Which of 9 crystals that contain carbon has a mean nearest-neighbour distance of 2.17 Å, within 0.02 Å? The mean nearest-neighbour distance is calculated with TPSS in VASP, one candidate at a time. The following table gives the mean atomic mass, already known, for every candidate.

```
candidate	structure	mean atomic mass (u)
LuYB4C4	P4/m	36
ZrC	rock salt	52
HfTiSi4C6	P3m1	34
GeC	R3m	42
Ca3TeC	Pm-3m	52
TiSiC2	P6_3mc	25
ZrHf2CN	R3m	95
GeC7	Cm	20
NbWCN	Pmma	76
```

Among crystals that contain carbon, those with a higher mean atomic mass have mostly been found to have a larger mean nearest-neighbour distance as well. The choice is guided accordingly. The first crystal calculated is ZrHf2CN, with a mean nearest-neighbour distance of 2.24 Å. The value exceeds the target. Next, NbWCN is chosen for its lower mean atomic mass (76 u), and 2.18 Å is obtained. This crystal is accordingly taken as the one that was looked for, and no further crystals are examined.